**Matching a wanted elastic constant C44 among crystals of space group P4/mmm that contain molybdenum**

Our task is to find, among 16 crystals of space group P4/mmm that contain molybdenum, a crystal whose elastic constant C44 is 23.5 GPa, within 2.0 GPa. Each candidate is calculated in turn with SevenNet-0, using SevenNet 0.13.0. The mean nearest-neighbour distance of each candidate is known from earlier calculations and is listed below.

```
candidate	mean nearest-neighbour distance (Å)
TiCo6Mo	2.53
Al5CuWMo	2.69
NbMo3	2.77
Nb4WMo5	2.79
MoTeO6	1.91
W3MoO12	1.93
HfTa2NbMo4	2.81
NbMoSi4	2.65
HfNbRu2Mo4	2.75
NiMo	2.58
Nb3Co12Mo	2.55
TaW2Mo	2.78
CoCuMo2	2.61
TaMoC2	2.21
TaAl5CuMo	2.72
WMoO6	1.93
```

To choose the next candidate, we use a trend seen in earlier results for crystals of space group P4/mmm that contain molybdenum: where the mean nearest-neighbour distance is larger, the elastic constant C44 is mostly lower. We begin with TiCo6Mo, for which the calculation gives 80.0 GPa. Since we are above the target, we choose a crystal with a larger mean nearest-neighbour distance. HfTa2NbMo4, at 2.81 Å, gives 22.7 GPa. That is close enough to the target of 23.5 GPa, so this crystal is our answer.